# Tuning the electron affinity of Si2AsP (single layer) by biaxial strain in its plane

This page records a search for the biaxial strain in its plane that brings the electron affinity of Si2AsP (single layer) to 4.031 eV (tolerance 0.010 eV), using PBEsol as implemented in GPAW 26.7.0. The crystal structures used here had previously been relaxed with PBE. The setting may take the values -2, -1, 0 and +1 % and no others.

The search begins at -1 %, where the result is 3.893 eV.
Being below the target, the first value does not by itself indicate how to proceed, so -2 % is tried next and gives 3.826 eV.
A straight line through the last two runs reaches the target at about +1.1 %. The nearest available setting, +1 %, gives 4.025 eV.
As this lies within the tolerance around the target value, 4.031 eV, the search stops here after three runs.